At which pressure does the lattice parameter c of ScB2 (P6/mmm) reach 3.519 Å, within 0.007 Å? Calculations with r2SCAN in VASP answer this. Runs are available only at 0, 5, 10, 15 and 20 GPa.

A first calculation at 0 GPa yields 3.533 Å. The value so far is too high. Since pressure usually shortens the lattice parameters, the next setting is 10 GPa, which gives 3.469 Å. The target lies between the results at 0 GPa and 10 GPa, so the next run is at 5 GPa. It gives 3.499 Å. The search ends without a match. The target, 3.519 Å, lies between the results for the neighbouring settings 0 GPa and 5 GPa, yet both miss it by more than the tolerance. 0 GPa comes closest, at 3.533 Å. Linear interpolation puts the target near 2.1 GPa.